For CdI2 (P3m1), we search for the number of layers that gives a band gap of 2.311 eV within 0.007 eV. The calculations use PBE+D3(BJ) in VASP. Only the settings 1, 2, 3 and 4 layers are open to calculation.

We start at 4 layers and obtain 2.288 eV.

A first result below the target at the outermost setting leaves only one direction open. The search therefore turns to 3 layers and finds 2.292 eV.

The last step goes the right way but not far enough, so we continue to 2 layers and obtain 2.309 eV.

With this value inside the tolerance, no further run is needed.